# Finding a wanted mean nearest-neighbour distance among crystals that contain germanium

Using GPAW 26.7.0 with PBE, we go through 10 crystals that contain germanium, one at a time, to find a mean nearest-neighbour distance of 1.976 Å within 0.030 Å. Here are the candidates together with their known mean atomic mass.

| candidate | structure | mean atomic mass (u) |
|---|---|---|
| Si5Ge2C | Pm | 37.2 |
| MoGe3 | Pm-3n | 78.5 |
| Si4GeC3 | Pm | 27.6 |
| GeSiO3 | cubic perovskite | 29.7 |
| Ge7Sn | Amm2 | 78.4 |
| Pt2Ge3 | P-3m1 | 121.6 |
| ZrNiGe2 | Pmn2_1 | 73.8 |
| SiGe4SnN8 | I-4 | 39.2 |
| Nb3Ge | Pm-3n | 87.8 |
| GeSnS2 | Cm | 63.9 |

In earlier results for crystals that contain germanium, mean atomic mass and mean nearest-neighbour distance mostly rise together: a higher mean atomic mass tends to mean a larger mean nearest-neighbour distance. We start with ZrNiGe2, whose mean nearest-neighbour distance comes out as 2.505 Å. That is too high, so the next candidate should have a lower mean atomic mass: Si4GeC3, with 27.6 u. It gives 1.857 Å. From a straight line through the last two points, the target should sit at a mean atomic mass of about 36.1 u. Si5Ge2C, at 37.2 u, is the closest one left and gives 2.199 Å. A linear estimate from the last two results points to a mean atomic mass near 30.9 u. Among those left, GeSiO3 is closest with 29.7 u, and its result is 1.958 Å. This is close enough, so the search ends with this crystal after four runs.